We look for the crystal among 10 films that contain oxygen whose electron affinity is 3.671 eV, within 0.100 eV, and calculate the electron affinity of one candidate at a time with vdW-DF-cx in SIESTA 5.4.2. The crystal structures rest on a relaxation with PBEsol, carried out before the present calculations. Previous calculations fix the band gap of every candidate. The table below gathers these results.

```
candidate,crystal structure,film,band gap (eV)
LiLa2TaO6(010),P2_1/c,11.5 Å,3.51
NbAlO4(100),C2/m,17.4 Å,3.12
Ba2ZrO4(001),I4/mmm,13.4 Å,2.91
HfTiO4(010),P2_12_12,7.6 Å,2.61
Al4GeO8(001),C2/m,22.7 Å,1.98
ZrHfO4(110),I4_1/a,7.1 Å,3.50
TaPO5(100),P4/nmm,16.2 Å,2.61
HfSiO4(110),F-43m,8.7 Å,0.83
NbNO(010),P2_1/c,5.0 Å,1.01
TaVO5(010),P2_1/m,9.3 Å,1.05
```

The search draws on a trend among films that contain oxygen: in earlier results, those with a larger band gap mostly show a smaller electron affinity.

For the first candidate, HfSiO4(110), the calculation gives 4.845 eV.

That is too high, so the next candidate has a larger band gap: Al4GeO8(001), at 1.98 eV. It gives 4.731 eV.

Too high, so we pick a crystal with a larger band gap. The choice is HfTiO4(010), at 2.61 eV, which gives 3.727 eV.

This crystal is the one the search looks for, so the search ends.